Which pressure brings the lattice parameter b of VAsBr (Cmmm) to 8.9582 Å? We accept anything within 0.0100 Å. To find out, we run PBEsol in the unnamed code. There are runs at 0, 1, 2, 3 and 4 GPa. Those are the only settings we can use.

First try: 3 GPa. That gives 8.8011 Å.

Right now we are too low. From physics, pressure usually shortens the lattice parameters. So the next run should use 2 GPa. That run gives 8.8471 Å.

Draw a straight line through the last two runs. It hits the target at about -0.4 GPa. The nearest setting we can use is 0 GPa, and it gives 8.9542 Å.

This is close enough to 8.9582 Å. We are done, after three runs.